Finding the biaxial strain in the (010) plane that gives MgZn2O3 (Cm) a target minimum direct gap

The minimum direct gap of MgZn2O3 (Cm) depends on the biaxial strain in the (010) plane, and the task is to find the setting at which it equals 3.074 eV within 0.009 eV. All calculations use HSE06@PBE in GPAW 26.7.0. The geometries were taken from an earlier relaxation with PBE. For this question, the available settings are -1, 0, +1 and +2 %. Runs at any setting in between cannot be made.

At +2 %, the first run gives a value of 2.991 eV. The search began at one of the two extreme settings, and the value obtained there was too low. This leaves only the settings on a single side as options, and +1 % was run next. It gave 3.074 eV. This result lies close enough to the target, so no further runs are needed.